Determination of the share of Ge replaced by Si that gives NiPd2PtGe4 (Pm) a specified lattice parameter c

This memo describes a search for the share of Ge replaced by Si at which NiPd2PtGe4 (Pm) has a lattice parameter c of 5.9029 Å, with a tolerance of 0.0080 Å. The calculations use PBEsol in Quantum ESPRESSO 7.5. Only the following settings can be evaluated: 0, 25, 50, 75 and 100 %.

The starting point is 25 %. The result there is 6.0240 Å. The result lies above the target. To establish the direction, a second run is carried out at 75 %, which yields 5.9477 Å. The change was in the correct direction but insufficient, so the search continues further to 100 %, where the value is 5.9032 Å. This meets the tolerance, and the search is complete after three runs.